Using HSE06@PBE in GPAW, I searched for the strain along [100] under uniaxial stress at which Al4SbAs2P (Pmm2) has a minimum direct gap of 1.459 eV, within 0.005 eV. All calculations start from structures that I relaxed earlier with PBEsol. Only the settings 0, +0.8, +1.6 and +2.4 % are open to calculation here.

A first calculation at 0 % gives 1.378 eV.

My first run used a setting at one end of the range, and its value came out too low. That leaves only the settings on one side, so I ran +1.6 % next. It gives 1.459 eV. This is within the tolerance, so I ended the search here.